This search concerns MgSe (NiAs type). We want its lattice parameter c to come to 6.1495 Å, within 0.0090 Å, by choosing the share of Se replaced by S. Each setting is calculated with r2SCAN+D4 in the unnamed plane-wave code. Only a fixed set of settings is available. These are 0, 16.7, 66.7, 83.3 and 100 %.

We start at 16.7 %. The result is 6.3488 Å. This value is too high. One run does not show which way to go. So we make a second run at 0 %. It gives 6.3924 Å. A linear estimate from the last two runs points to about 93 %. We take the nearest setting, 100 %. The result is 6.1256 Å. A straight line through the last two runs reaches the target at about 91 %. The nearest available setting is 83.3 %. It gives 6.1709 Å. Here the target of 6.1495 Å lies between two neighbouring settings, 83.3 % and 100 %. Neither of their results is within the tolerance. Of the two, 83.3 % comes closest, at 6.1709 Å. Interpolating linearly, the target would be met at about 91 %.